At what biaxial strain in the (001) plane does the mean nearest-neighbour distance of BaTiO3 (P4mm) come to 2.0692 Å (within 0.0010 Å)? To find out, we ran PET-OMAD-S calculations in UPET 0.3.1. The available settings are -1, -0.5, 0, +0.5 and +1 %, and no others can be run.

At -0.5 %, the first calculation gives 2.0754 Å. Running -1 % next gives 2.0693 Å. The choice of side comes from the fact that stretching a crystal usually moves its atoms apart, and the value before it was too high. The target of 2.0692 Å is met within the tolerance, and the search ends here.